Results of the volume per atom search over crystals that contain zinc

Which of the 10 crystals that contain zinc has a volume per atom of 10.61 Å³, give or take 0.60 Å³? I checked one candidate at a time with r2SCAN+SOC calculations in the unnamed code.

The table gives the mean atomic mass, known beforehand, for each candidate.

| candidate | structure | mean atomic mass (u) |
|---|---|---|
| MgZn2 | cubic Laves | 51.69 |
| Y3Zn2Au | P4/mmm | 99.07 |
| ZnInAsTe | R3m | 95.68 |
| ZnSiN2 | Pna2_1 | 30.37 |
| ZnSnSb2 | P-4m2 | 106.90 |
| Cu2ZnSnS4 | P-42c | 54.93 |
| MgZnTe2 | P-31m | 86.22 |
| ZnPbSeS | R3m | 95.90 |
| ZnAlSbSe | R3m | 73.27 |
| ZnCd2Te3 | P3m1 | 112.17 |

To choose, I relied on what earlier results show for crystals that contain zinc: where the mean atomic mass is higher, the volume per atom is mostly larger too.

MgZn2 came first and gave 16.05 Å³. Since the result was too high, I moved to a crystal with a lower mean atomic mass, ZnSiN2 (30.37 u), and got 10.27 Å³. Since this is within the tolerance, this crystal is the answer, found after two runs.